Calculations with PET-OMAD-S+D3(BJ), performed in UPET, were used to establish at which share of Al replaced by Ga the lattice parameter b of Al2InSbAs2 (Imm2) came to 4.1731 Å within a tolerance of 0.0010 Å. Only the settings 0, 25, 50, 75 and 100 % were accessible to the calculations.

A first calculation was carried out at 100 % and gave 4.1646 Å. Since the first run already lay at an end of the range and fell below the target, the remaining choices lay on a single side. The search moved to 50 %, where the result was 4.1761 Å. With the target enclosed by the runs at 50 % and 100 %, the next calculation was carried out at 75 % and yielded 4.1737 Å. As this was within the tolerance, the search stopped at that point. Interpolated between the runs, a value of exactly 4.1731 Å corresponded to about 76.6 %.

All runs from the preceding account are collected in the table below, in chronological order.

| share replaced (%) | b (Å) |
|---|---|
| 100 | 4.1646 |
| 50 | 4.1761 |
| 75 | 4.1737 |